For CoPdGe2 (Pmn2_1), the strain along [100] under uniaxial stress that gives a volume per atom of 14.332 Å³ within 0.006 Å³ is determined with PBEsol, using Quantum ESPRESSO. The available settings are limited to -1.5, 0, +1.5 and +3 %.

The search is started at 0 %, where 14.259 Å³ is obtained. Because stretching a crystal usually gives it more volume, and the value so far is too low, the search was moved to +1.5 %. A value of 14.298 Å³ was found. From a straight line through the two most recent results, the target is expected near +2.8 %. At +3 %, the closest available setting, 14.335 Å³ is obtained. The target of 14.332 Å³ is thereby met within the tolerance. No further runs are needed.

The table below lists every run described above, in the order performed.

| strain (%) | volume per atom (Å³) |
|---|---|
| 0 | 14.259 |
| 1.5 | 14.298 |
| 3 | 14.335 |